Calculations with PBEsol in Quantum ESPRESSO 7.5 are used to determine the strain along [0001] under uniaxial stress at which the mean nearest-neighbour distance of Li3N (P6/mmm) equals 1.9940 Å, within a tolerance of 0.0009 Å. Only the settings -1, -0.5, 0, +0.5 and +1 % can be used in the calculations.

Starting at 0 %, the value comes out as 2.0028 Å. The value obtained so far is too high. Since stretching a crystal usually moves its atoms apart, the next run uses -1 %, which gives 1.9937 Å. The result falls within the tolerance, and the search stops after two runs. If one interpolates between the runs, the value 1.9940 Å itself corresponds to a setting of about -0.967 %.